Calculations with rigid-ion Morse in LAMMPS are used to find at which biaxial strain in the (001) plane the mean nearest-neighbour distance of SnSiO4 (Cmmm) equals 1.8552 Å, within 0.0010 Å. Calculations are available only at -0.75, 0, +0.75 and +1.5 %.

A first run at 0 % yields 1.8423 Å. So far the value is too low. It is known that stretching a crystal usually moves its atoms apart, and this points to +0.75 % as the next setting. The calculation there gives 1.8487 Å. A straight line through the last two runs reaches the target at about +1.51 %. The nearest available setting is +1.5 %, which gives 1.8554 Å. Since the value is now within the tolerance, no further runs are needed. The search took three runs in all.

Each of the runs described so far appears in the table below, in the order in which it was carried out.

| strain (%) | mean nearest-neighbour distance (Å) |
|---|---|
| 0 | 1.8423 |
| 0.75 | 1.8487 |
| 1.5 | 1.8554 |